## Finding the share of Hf replaced by Zr that gives HfS2 (CdI2 type) its wanted band gap

At which share of Hf replaced by Zr does the band gap of HfS2 (CdI2 type) reach 1.67 eV, within 0.01 eV? Calculations with HSE06+D3(BJ) in VASP answer this. A relaxation with r2SCAN+D3(BJ) precedes these calculations and supplies the structures. The available runs use 0, 33.3, 66.7 and 100 %, and nothing lies in between.

We start at 33.3 % and obtain 1.77 eV. The result lies above the target, and one run leaves the direction open. We therefore calculate at 0 % and find 1.84 eV. A linear estimate gives about 81 %. Since 66.7 % is the nearest available setting, we run it and get 1.71 eV. Drawing a straight line through the last two results, we expect the target at about 87 %. The closest setting we can use is 100 %, which yields 1.67 eV. The result falls within the tolerance, which completes the search.